Finding the biaxial strain in the (001) plane that gives PtSn4 (Ccce) a chosen mean nearest-neighbour distance

Runs in Quantum ESPRESSO 7.5 with AM05 are used to find the biaxial strain in the (001) plane at which the mean nearest-neighbour distance of PtSn4 (Ccce) comes to 2.7752 Å, to within 0.0008 Å. Runs are possible only at -1.5, -0.75, 0, +0.75 and +1.5 %.

The search begins at 0 %, which gives 2.7832 Å. The value so far is too high. Since stretching a crystal usually moves its atoms apart, the next setting is -1.5 %, on the side this points to. It gives 2.7748 Å. This is close enough, and the search ends. An interpolation between the runs gives about -1.429 % for exactly 2.7752 Å.